Calculations with MACE-MPA-0 in MACE, one candidate at a time, look for an elastic constant C11 of 109.5 GPa within 10.0 GPa among 13 crystals of space group R3m. Known mean nearest-neighbour distances of the candidates, taken from earlier calculations, are listed below.

| candidate | mean nearest-neighbour distance (Å) |
|---|---|
| Al4InSb4As | 2.64 |
| AlFe3N4 | 1.85 |
| MnSbO3 | 2.01 |
| Pb4TeSeS2 | 3.08 |
| Al8C4S3O | 1.99 |
| Mg2Zn5O7 | 2.00 |
| Si2Ge5Sn3 | 2.52 |
| Al2Ga3As3N2 | 2.19 |
| GaInSbN | 2.20 |
| MgZnO2 | 1.99 |
| ScB4N5 | 1.60 |
| Hf2NbCr2N5 | 2.16 |
| HgGeSb2 | 2.73 |

In earlier results for crystals of space group R3m, mean nearest-neighbour distances and elastic constants C11 mostly move in opposite directions: a larger mean nearest-neighbour distance usually means a lower elastic constant C11. This guides the choice.

For MgZnO2, the first candidate, elastic constant C11 is 205.4 GPa. The result is too high, which points to a larger mean nearest-neighbour distance. The next candidate is therefore GaInSbN, with a mean nearest-neighbour distance of 2.20 Å, and it gives 79.6 GPa. Linear estimate: mean nearest-neighbour distance of about 2.15 Å. Closest remaining candidate Hf2NbCr2N5 (2.16 Å) gives 397.9 GPa. Above the target, so a larger mean nearest-neighbour distance is tried next. Al2Ga3As3N2, at 2.19 Å, gives 110.0 GPa. Close enough to 109.5 GPa, so this is the crystal sought.